Among 15 films that contain magnesium, I search for an ionisation energy of 4.86 eV within 0.07 eV, using PBEsol in VASP for one candidate after another. The band gap of each candidate is known from earlier calculations and is listed below.

| candidate | crystal structure | film | band gap (eV) |
|---|---|---|---|
| MgTe(11-20) | wurtzite | 20.5 Å | 2.51 |
| MgZn2O3(11-20) | P3m1 | 4.8 Å | 1.93 |
| KMgBi(100) | P4/nmm | 7.3 Å | 0.38 |
| MgPbSe2(11-20) | R-3m | 4.1 Å | 2.24 |
| Mg2PbSe3(001) | – | 9 Å, Mg at the surface | 0.27 |
| Mg2Sn3O8(100) | C2/m | 9.9 Å | 2.64 |
| MgZn4S5(100) | I-4 | 17.1 Å | 1.60 |
| Mg5SeS4(11-20) | R3m | 6.0 Å | 2.86 |
| Ba2MgSO6(110) | Fm-3m | 8.2 Å | 1.15 |
| MgCd4Se4S(100) | Imm2 | 4.3 Å | 2.01 |
| CaMgC2N4(010) | C2/m | 6.9 Å | 3.31 |
| Mg4ZnO5(100) | C2/m | 17.2 Å | 0.23 |
| MgCdTeS(11-20) | P3m1 | 8.6 Å | 1.89 |
| MgTiIn2N4(11-20) | P-6m2 | 5.3 Å | 0.24 |
| MgZnTe2(11-20) | P3m1 | 4.4 Å | 2.82 |

I chose candidates with this in mind: among films that contain magnesium, earlier results show that the ionisation energy is mostly higher where the band gap is larger.

For MgCd4Se4S(100), the first candidate, I get 5.80 eV. To bring the value down, I pick KMgBi(100), with a smaller band gap (0.38 eV), and get 3.63 eV. From a straight line through the last two points, the target should lie at a band gap of about 1.30 eV. Among the remaining crystals, Ba2MgSO6(110) at 1.15 eV is closest. It gives 5.04 eV. I am ending the search without a match. From the results so far and the rule that guided the search, the crystal I want should have a band gap between 0.38 eV and 1.15 eV, but none of the untried candidates falls in that range. The closest result was that of Ba2MgSO6(110), at 5.04 eV.